## Search over pressure for a target lattice parameter a in SnPbSb2 (R3m)

This record follows a search for the pressure that brings the lattice parameter a of SnPbSb2 (R3m) to 4.31 Å, within 0.01 Å. All runs used PET-MAD-S 1.6+D3(BJ) in UPET 0.3.1. Results can be looked up for the settings 0, 1, 2 and 3 GPa, but not for any intermediate setting.

A first calculation at 0 GPa yields 4.40 Å. Given that the value is too high and that pressure usually shortens the lattice parameters, the appropriate next setting is 2 GPa. It yields 4.31 Å. That is close enough to the target of 4.31 Å, and the search ends after two runs.